**Finding the biaxial strain in the (11-20) plane that gives CrTe (NiAs type) a target net spin moment per atom**

Our aim is a net spin moment per atom of 1.61 μB for CrTe (NiAs type), within 0.01 μB. The setting to vary is the biaxial strain in the (11-20) plane, and each run is a PBEsol calculation in VASP 6.6.1. Runs can be done at -2.4, -1.2, 0, +1.2 and +2.4 %, but not at any setting in between or beyond.

We start at 0 % and get 1.71 μB.

That is too high, and one run does not show which way to go, so a second run is made at -1.2 %. It gives 1.64 μB.

The last step went the right way but not far enough, so the next run is at -2.4 %, further on. It gives 1.61 μB.

That is close enough to the target of 1.61 μB, so the search ends after three runs.